The aim here is to find the pressure for which ZrInCu2 (Heusler) has a Young's modulus of 147.74 GPa, within 2.00 GPa, using PET-OMAD-S calculations in UPET. Runs are limited to 0, 2, 4, 6 and 8 GPa, and no intermediate settings are available.

We begin at 4 GPa, which gives 140.44 GPa. As the result is too low and the direction of change is not yet known, a second calculation follows at 8 GPa. It yields 156.82 GPa.

From the last two runs, a linear estimate puts the target at roughly 5.8 GPa. The run at 6 GPa, the nearest available setting, gives 148.66 GPa. The deviation from the target is now within the tolerance. In all, three runs were made.